Adjusting biaxial strain in the (001) plane to reach a target in-plane stress in Ni2Pt2Si3Ge (Pm)

The aim is to find the biaxial strain in the (001) plane at which the in-plane stress of Ni2Pt2Si3Ge (Pm) reaches 1.49 GPa, within 0.40 GPa, using PET-OMat-S calculations in UPET. The available settings are -1.6, -0.8, +0.8 and +1.6 %, and runs at settings in between are not possible.

The search begins at −1.6 %, which gives −3.85 GPa. The value so far is too low. Because more stretching needs more tensile stress, the next run uses −0.8 %, which gives −1.85 GPa. From the last two runs, a straight line puts the target at about +0.54 %. Closest to that is +0.8 %, with a result of 1.70 GPa. Here the result falls within the tolerance around the target 1.49 GPa, and the search ends.

All of the runs mentioned above appear in the following table, in the order they were carried out.

| strain (%) | in-plane stress (GPa) |
|---|---|
| −1.6 | −3.85 |
| −0.8 | −1.85 |
| 0.8 | 1.70 |